At what biaxial strain in the (10-10) plane does ScGaN2 (R-3m) reach a density of 5.71 g/cm³, to within 0.01 g/cm³? To find out, we run r2SCAN calculations in VASP at several settings. Calculations are possible at -0.5, 0, +0.5 and +1 %, and at no other settings.

The first run, at 0 %, gives 5.67 g/cm³. So far the value is too low, and stretching a crystal usually lowers its density. That points to -0.5 % as the next setting, and it gives 5.71 g/cm³. This meets the target within the tolerance. The search took two runs in total.